## Worked exercise: finding the shear strain between [100] and [001] that gives TiNbVN3 (Imm2) a chosen mean nearest-neighbour distance

The mean nearest-neighbour distance of TiNbVN3 (Imm2) depends on the shear strain between [100] and [001]. We look for the shear strain between [100] and [001] at which it equals 2.086 Å, within 0.001 Å. All runs use PET-OMat-S in UPET 0.3.1. The calculations are limited to the settings 0, +1.12, +2.25 and +3.38 %.

We begin at +3.38 %. The result is 2.077 Å. A first result below the target at the outermost setting leaves only one direction open. The search therefore turns to +2.25 % and finds 2.086 Å. The value matches the target within the tolerance. The search is complete after two runs.